It is asked which of 11 crystals of four elements has a maximum zone-centre phonon frequency without LO shift of 813.78 cm⁻¹, within 30.00 cm⁻¹. The maximum zone-centre phonon frequency without LO shift is calculated with PET-OMAD-S in UPET for one candidate at a time. The mean atomic mass of each candidate is already known and is listed in the table below.

```
candidate,structure,mean atomic mass (u)
Si4GePbN8,R3m,36
Hf2TiC2N,P3m1,74
Al2GaBN4,Pm,24
HfTaNb2C2,P3m1,95
Mg6TeSe3S2,C2,48
Ca2Ge2Te3Se3,Cm,85
Y2Sc2AlN5,I4/mmm,36
Al3Ga3Sb5N,P3m1,76
Zr2HfTaN4,P3m1,75
MgPbTeSe,R3m,110
CaSnPN,R3m,51
```

Among crystals of four elements, earlier results indicate that the maximum zone-centre phonon frequency without LO shift is mostly lower where the mean atomic mass is higher. The candidates are selected with this in mind.

A value of 702.53 cm⁻¹ results for Al3Ga3Sb5N, the first candidate.

A crystal with a lower mean atomic mass is needed because the last value is too low. The choice falls on Hf2TiC2N (mean atomic mass 74 u), which gives 663.39 cm⁻¹.

For Hf2TiC2N, the result departs from the target instead of approaching it. The mean atomic mass therefore cannot be the sole guide, and the search goes on. To raise the result, a crystal with a lower mean atomic mass is required, and CaSnPN, with 51 u, is selected. It gives 390.32 cm⁻¹.

The result obtained for CaSnPN does not follow the expected trend and moves away from the target. Hence the mean atomic mass is not all that counts, and additional candidates are calculated. To raise the result, a crystal with a lower mean atomic mass is required, and Al2GaBN4, with 24 u, is selected. It gives 902.90 cm⁻¹.

This result is too high, so a crystal with a higher mean atomic mass is taken next: Y2Sc2AlN5, with a mean atomic mass of 36 u. It gives 796.22 cm⁻¹.

With this, the crystal that was sought has been found.